Finding the biaxial strain in the (11-20) plane that gives W3MoO12 (R-3) a chosen band gap

The question is which biaxial strain in the (11-20) plane brings the band gap of W3MoO12 (R-3) to 0.322 eV, within 0.005 eV. Calculations with PBE in CP2K 2026.2 answer it. The available settings are -1, 0, +1 and +2 %. No others can be run.

Run one is at −1 %. It gives 0.358 eV. The first setting lay at the edge of the range. The resulting value was too high. The search could only continue in one direction. It continued with +1 %. The value there is 0.286 eV. The linear estimate from the last two runs is about 0.0 %. The closest setting on offer is 0 %. The result is 0.319 eV. This is close enough to 0.322 eV. The search is complete.